# Search for a prescribed density among crystals of space group I-42d

Which of 9 crystals of space group I-42d has a density of 5.35 g/cm³, within 0.07 g/cm³? We calculate the density one candidate at a time with PBE in SIESTA. Each candidate's mean atomic mass is available beforehand:

```
candidate  mean atomic mass (u)
Zr2HfN4                    59.6
InAlN2                     42.5
Si2GeN4                    26.4
La2CdS4                    74.1
Sc2CdS4                    47.2
GaCuSe2                    72.8
Y2CdS4                     59.8
InCuSe2                    84.1
CO2                        14.7
```

For crystals of space group I-42d, earlier results link a higher mean atomic mass mostly to a higher density. This guides the selection.

The calculation begins with CO2 and yields 3.12 g/cm³.

Since the value lies below the target, we turn to GaCuSe2, whose mean atomic mass is higher at 72.8 u. It gives 5.18 g/cm³.

Joining the last two results by a straight line gives a mean atomic mass of about 77.6 u for the target. La2CdS4, with 74.1 u, is nearest and gives 5.22 g/cm³.

The value is too low. InCuSe2, with a higher mean atomic mass (84.1 u), gives 5.40 g/cm³.

This crystal fulfils the requirement, and the search is complete after four runs.